The aim is to find the biaxial strain in the (0001) plane at which Si4GeSn3 (R3m) has an in-plane stress of -1.575 GPa, to within 0.100 GPa. Calculations use GFN1-xTB in tblite 0.8.0. Runs are possible only at -1.6, -0.8, +0.8 and +1.6 %.

We start at +1.6 %. The result is 1.330 GPa. So far the value is too high. We know that more stretching needs more tensile stress. The search therefore moves to +0.8 % and obtains 0.700 GPa. From a straight line through the last two points, the target lies at about -2.09 %. The run at -1.6 % gives -1.506 GPa. The target is met within the tolerance, and the search is complete.